### Choosing the pressure for ZrN (rock salt) to reach a set density

For ZrN (rock salt), the aim is a density of 7.563 g/cm³ within 0.010 g/cm³. The pressure is varied, and each setting is calculated with PBEsol in VASP. The calculations are restricted to the following settings: 0, 2, 4, 6 and 8 GPa.

We begin at 0 GPa, which yields 7.399 g/cm³.

With the value too low, the choice of the next setting follows from the fact that pressure raises the density. Accordingly, 2 GPa is tried next, and it yields 7.453 g/cm³.

From a straight line through the latest two values, the target falls at roughly 6.1 GPa. Running the nearest setting, 6 GPa, gives 7.558 g/cm³.

This lies within the tolerance, which completes the search.